Worked exercise: screening crystals of space group I-4m2 for a given longitudinal speed of sound

We searched among 12 crystals of space group I-4m2 for one with a longitudinal speed of sound of 3.4 km/s, within 0.2 km/s, calculating the longitudinal speed of sound of one candidate at a time with PET-OMat-S in UPET. We already had the mean atomic mass for all candidates, as shown in the table.

```
candidate,mean atomic mass (u)
Zn2CdSe2S,72.20
CdHg4S5,107.51
NiPtSi,93.95
ZrCoRuSi2,61.48
Si6PbC7,32.84
CaCoNiSi2,42.77
Si4Ge2SnC3,41.23
ZrNiRuSi2,61.43
Al2InAs2N,55.44
ZrFePdSi2,61.93
Si6GeC7,23.23
CoNiPt2,126.95
```

Earlier data on crystals of space group I-4m2 showed a higher mean atomic mass mostly paired with a lower longitudinal speed of sound. The next candidate was chosen with this in mind. The search started with ZrCoRuSi2. Its longitudinal speed of sound was 6.5 km/s. The last value exceeded the target, so NiPtSi, with its higher mean atomic mass of 93.95 u, was calculated next, giving 4.6 km/s. Drawing a straight line through the last two results, we estimated that the target lay at a mean atomic mass of about 114.46 u. The closest remaining candidate was CdHg4S5 (107.51 u), which gave 3.3 km/s. This crystal fell within the tolerance, so the search was complete after three runs.